We look for the share of Si replaced by As that brings the lattice parameter a of Si5Ge (Imm2) to 3.8724 Å (tolerance 0.0008 Å), calculating with PBEsol in VASP. Only a fixed set of settings can be run here: 0, 4, 10 and 20 %.

We start at 10 % and get 3.8807 Å.

The value is above the target. To see which way the setting acts, we try 20 % and get 3.9178 Å.

The result moved away from the target, so we go to the other side, at 4 %, and get 3.8740 Å.

That was the right way, though not far enough. A run further on, at 0 %, gives 3.8698 Å.

No setting meets the target. 0 % and 4 % are neighbours, and 3.8724 Å lies between their results, but neither is within the tolerance. The closest is 4 %, at 3.8740 Å. A straight line between the two reaches 3.8724 Å at about 2.5 %.

Every calculation mentioned above appears below, in running order.

| share replaced (%) | a (Å) |
|---|---|
| 10 | 3.8807 |
| 20 | 3.9178 |
| 4 | 3.8740 |
| 0 | 3.8698 |